## A crystal with the wanted bulk modulus among crystals that contain sulfur

Question: which of 10 crystals that contain sulfur has a bulk modulus of 50.54 GPa, within 1.00 GPa? The bulk modulus is calculated for one candidate at a time, with PET-MAD-S 1.6 in UPET 0.3.1.

Listed here: mean nearest-neighbour distance for every candidate, taken from earlier calculations.

```
candidate,structure,mean nearest-neighbour distance (Å)
Zn2Be2SeS3,P3m1,2.2045
Zn2CdHgS4,Cm,2.3861
ZnHgSeS,R3m,2.4197
In2TeS2,I4_1md,2.5323
Ag10P2S8ICl3,Cm,2.3623
Mg3Se2S,Cmc2_1,2.4960
Y2TlCuS4,Cmcm,2.5851
Ga2Cu2TeS3,C2,2.3352
AlCdS2F,P4/mmm,2.2641
HfReTe2S2,Imm2,2.5315
```

Among crystals that contain sulfur, a larger mean nearest-neighbour distance mostly goes with a lower bulk modulus, according to earlier results. The choice follows this. First candidate: Zn2CdHgS4, with a bulk modulus of 63.47 GPa. To bring the value down, Mg3Se2S is chosen (mean nearest-neighbour distance 2.4960 Å, larger). Result: 50.62 GPa. Match found. The search ends with this crystal.